Which pressure gives TiPbTeO2 (I4mm) a lattice parameter c of 12.58 Å, within 0.04 Å? To find out, we calculate the lattice parameter c with PET-OMAD-S in UPET at several settings. Only the settings 0, 5, 10 and 20 GPa are open to calculation, and no values in between can be tried.

The first run, at 0 GPa, gives 12.92 Å. So far the value is too high. Physics gives a clear hint here: pressure usually shortens the lattice parameters. Following that hint, we move to 10 GPa and obtain 12.41 Å. A straight line through the last two runs reaches the target at about 6.7 GPa. The nearest setting available is 5 GPa, which gives 12.56 Å. The search is finished, since this value is close enough to 12.58 Å. It took three runs.